## Finding a wanted change in volume per atom among bismuth-doped crystals

Which of 12 bismuth-doped crystals reaches a change in volume per atom of 3.0 %, within 0.2 %? r2SCAN+D3(BJ)-ATM calculations in the unnamed code test one candidate at a time.

Each candidate's distance to the site's neighbours, taken from earlier calculations:

```
candidate,crystal structure,defect,mean distance to neighbours (Å)
Cu2O,Pn-3m,"Bi-doped, cell of 24 atoms",2.33
CaCu2O3,Pmmn,"Bi-doped, cell of 48 atoms",2.24
InSiTe3,P-31m,"Bi-doped, cell of 30 atoms",2.66
Mo2Te3Se,P3m1,"Bi-doped, cell of 24 atoms",2.82
HfO2,P4_2/nmc,"Bi-doped, cell of 48 atoms",2.17
InAg2BSe4,I-4,"Bi-doped, cell of 32 atoms",2.37
As2Te3,R-3m,"Bi-doped, cell of 35 atoms",2.94
SiGe5N8,Pm,"Bi-doped, cell of 28 atoms",2.13
HfTe2,CdI2 type,"Bi-doped, −2% biaxial strain in the (0001) plane, cell of 27 atoms",2.98
Mg2GeO4,spinel,"Bi-doped, cell of 56 atoms",2.09
In2Ge2O7,C2/m,"Bi-doped, cell of 33 atoms",2.08
Re3SnTe4S4,R3m,"Bi-doped, cell of 48 atoms",2.89
```

For bismuth-doped crystals, earlier results suggest that the change in volume per atom is mostly smaller where the distance to the site's neighbours is larger, so the choice follows the distance to the site's neighbours.

The first candidate, Bi-doped InAg2BSe4, gives 1.5 %. Since the result falls short of the target, the next candidate is chosen with a smaller distance to the site's neighbours. This is Bi-doped Mg2GeO4, with a distance to the site's neighbours of 2.09 Å, and its calculation yields 2.9 %. The result meets the target of 3.0 %, which ends the search with this crystal.